This search looks for the pressure that brings the volume per atom of PbTe (rock salt) to 31.50 Å³, with a tolerance of 0.20 Å³, using PBEsol calculations run in VASP 6.6.1. The calculations are restricted to the following settings: 0, 1.5, 3 and 6 GPa.

We begin at 0 GPa, which yields 33.44 Å³. With the value too high, the choice of the next setting follows from the fact that pressure lowers the volume per atom. Accordingly, 1.5 GPa is tried next, and it yields 32.42 Å³. A straight line through the last two runs reaches the target at about 2.9 GPa. The nearest available setting is 3 GPa, which gives 31.55 Å³. The search is therefore complete after three runs.